Target: a mean nearest-neighbour distance of 2.026 Å for ZrHf2TiO8 (Cmmm), within 0.002 Å. The setting varied is biaxial strain in the (010) plane, and each run is carried out with PBEsol in VASP. Runs are possible at -2.4, -1.2, 0, +1.2 and +2.4 % and at no other setting.

A first calculation at −2.4 % returns 1.987 Å.

Because stretching a crystal usually moves its atoms apart and the current value is too low, the workflow selects −1.2 % as the next setting. It returns 2.003 Å.

Drawing a straight line through the two most recent points suggests about +0.5 %. The closest setting that can be used is 0 %, yielding 2.015 Å.

The last two runs, joined by a straight line, point to about +1.1 %. Running at the nearest available setting, +1.2 %, gives 2.025 Å.

With this value inside the tolerance, the workflow finishes.